We sought the share of Nb replaced by Ta at which the maximum zone-centre vibration frequency of Nb2AsP (Cm) reaches 370 cm⁻¹ to within 1 cm⁻¹, using PET-MAD-S 1.6 calculations in UPET. Runs are available at 0, 25, 50 and 75 % and at no other settings.

An initial calculation at 0 % returned 366 cm⁻¹.
The result at the limiting setting was too low, which left a single direction open for the search. The value obtained with 25 % was 370 cm⁻¹.
With this value inside the tolerance, the search was concluded.